**Finding the biaxial strain in the (001) plane that gives SiGeO4 (I4_1md) the right static permittivity**

At what biaxial strain in the (001) plane does SiGeO4 (I4_1md) arrive at a static permittivity of 11.58, give or take 0.20? The search below answers this with PBEsol calculations in the unnamed code. Runs are available at -3, -1.5, 0, +1.5 and +3 % and at no other settings.

Starting at -1.5 %, the calculation returns 12.05. That is too high, but a single run does not reveal which way to go, so a second run follows at -3 %. It gives 11.53.

The result sits close enough to the target to count as a hit, and the search finishes after two runs. Judging by interpolation between the runs, exactly 11.58 lies at around -2.86 %.